For NbMo (CsCl type), the task is to tune the share of Nb replaced by Hf until the density of states near the Fermi level is 0.96 states/eV per atom to within 0.01 states/eV per atom. The calculations were done with r2SCAN in VASP. For reference, the setup only allows runs at 0, 6.25, 12.5 and 25 %.

The first run, at 12.5 %, gives 0.80 states/eV per atom. Too low. With only one point it isn't clear which way to move, so I tried 0 % next and got 0.66 states/eV per atom.

The linear estimate from the last two runs is about 26.8 %. I used the nearest available setting, 25 %, and got 0.96 states/eV per atom. Good enough, as it's inside the tolerance, and the search ends there.